Among 10 crystals of space group R3m, which one has a band gap of 1.1 eV? The tolerance is 0.1 eV. Candidates are calculated one after another with HSE06 in VASP. Before these calculations, all structures had been relaxed with PBE.

Each candidate's mean atomic mass is already known. The table below shows these values.

\begin{tabular}{lr}
\hline
candidate & mean atomic mass (u) \\
\hline
MgZnO2 & 30.4 \\
CaTiO3 & 27.2 \\
In2SbAs & 106.6 \\
ZnAlInS4 & 47.9 \\
Hg2TeSe & 151.9 \\
SrCaTeS & 71.8 \\
Ga2In2Sb3P & 95.7 \\
ZnSnN2 & 53.0 \\
GaIn3P4 & 67.3 \\
CdHgS2 & 94.3 \\
\hline
\end{tabular}

Earlier results indicate a rule for crystals of space group R3m. Those with a higher mean atomic mass mostly show a smaller band gap. The search relies on this rule.

The first candidate is ZnAlInS4. Its band gap comes out as 2.3 eV.

Too high, so we move to a higher mean atomic mass. The candidate is SrCaTeS, at 71.8 u. The calculation yields 2.4 eV.

SrCaTeS does not follow the rule of thumb. Its result lies further from the target, so other factors besides mean atomic mass matter. Since the result is above the target, we turn to a crystal with a higher mean atomic mass, namely Ga2In2Sb3P (95.7 u). It gives 0.0 eV.

From a linear estimate through the last two points, the target lies at a mean atomic mass of about 84.7 u. CdHgS2, at 94.3 u, comes closest and returns 1.1 eV.

This crystal fulfils the target of 1.1 eV. The search is complete.